We look for the biaxial strain in the (100) plane at which MgZn3O4 (Cm) has a volume per atom of 11.602 Å³, within 0.020 Å³, using rigid-ion Morse in LAMMPS. We can run the calculations at -4.5, -3, -1.5 and 0 %, and at no other settings.

The search begins with a run at 0 %, which gives 11.737 Å³. Because stretching a crystal usually gives it more volume, a value that is too high calls for -1.5 % next. This run gives 11.612 Å³. That is within the tolerance, which ends the search after two runs.